## A search through crystals with the wurtzite structure for a wanted value of cohesive energy

Which of 9 crystals with the wurtzite structure has a cohesive energy of 3.6 eV/atom, within 0.1 eV/atom? The cohesive energy is calculated with Hartree-Fock in VASP, one candidate at a time. These calculations start from structures that had already been relaxed with HSE06. For each candidate, the mean atomic mass is known in advance. It is listed here.

```
candidate  mean atomic mass (u)
MgTe                       76.0
ZnS                        48.7
BAs                        42.9
ZnO                        40.7
SiGe                       50.4
SiC                        20.0
BP                         20.9
MgS                        28.2
MgO                        20.2
```

We can be guided by a trend seen before in crystals with the wurtzite structure: those with a higher mean atomic mass mostly have a lower cohesive energy. For the first candidate, MgS, we obtain a cohesive energy of 2.9 eV/atom. We are below the target, so we move to SiC, with a lower mean atomic mass of 20.0 u. Its result is 4.5 eV/atom. From a straight line through the last two results we estimate a mean atomic mass of 24.6 u. The nearest candidate left is BP, with 20.9 u, giving 3.4 eV/atom. Too low. We therefore choose MgO, whose mean atomic mass is lower (20.2 u), and find 3.6 eV/atom. This is the crystal we were looking for, so the search ends after four runs.